How to search films that contain gallium for a target ionisation energy

Here we search among 13 films that contain gallium for an ionisation energy of 6.206 eV. A result within 0.060 eV counts as a match. We calculate the candidates one after another with PBE in CP2K. The atomic positions and cell shapes come from an earlier relaxation with LDA.

Before we begin, it helps to look at the band gap of each candidate. The values come from earlier calculations and are shown below.

| candidate | crystal structure | film | band gap (eV) |
|---|---|---|---|
| Li3AlGa2O6(100) | C2/m | 12.9 Å | 2.2 |
| Ga2In2As3P(11-20) | R3m | 10.2 Å | 0.8 |
| GaInSbAs(11-20) | R3m | 8.5 Å | 0.8 |
| Ga2AsP(11-20) | R3m | 5.8 Å | 0.2 |
| Ga3SbAsP(11-20) | P3m1 | 8.0 Å | 0.9 |
| RbGaF4(100) | I-4m2 | 11.1 Å | 5.1 |
| Ga3AlN4(010) | Cm | 7.9 Å | 2.1 |
| GaAlSb2(11-20) | R3m | 4.3 Å | 1.2 |
| Al2Ga3As2P3(11-20) | R3m | 3.9 Å | 1.9 |
| AgGaS2(110) | I-42d | 4.0 Å | 2.6 |
| GaSb(110) | zinc blende | 12.8 Å | 0.5 |
| AlGaInN3(001) | P2_1 | 4.9 Å | 1.3 |
| GaInSb2(11-20) | P3m1 | 4.4 Å | 1.3 |

Earlier calculations on films that contain gallium show a trend that guides our choice: crystals of this kind with a larger band gap mostly have a higher ionisation energy.

First we take Ga3AlN4(010), for which the ionisation energy is 5.691 eV. Too low, so next comes AgGaS2(110) with a larger band gap of 2.6 eV, giving 6.202 eV. This matches the target of 6.206 eV, so this crystal is the one we were looking for. The search took two runs.